## Ba2TiPbO6 (Amm2): determination of the biaxial strain in the (001) plane required for a specified density

This memo sets out a search for the biaxial strain in the (001) plane giving Ba2TiPbO6 (Amm2) a density of 7.33 g/cm³ within 0.02 g/cm³, using LDA+U calculations in the unnamed code. Only the settings -1.5, 0, +1.5 and +3 % are available for calculation.

Starting at 0 %, the value obtained is 7.47 g/cm³. The result stands too high, and stretching a crystal usually lowers its density. On that basis +3 % is chosen next and gives 7.19 g/cm³. A straight line through the last two runs reaches the target at about +1.5 %. The nearest available setting is +1.5 %, which gives 7.34 g/cm³. That is close enough to the target, and the search stops at this point.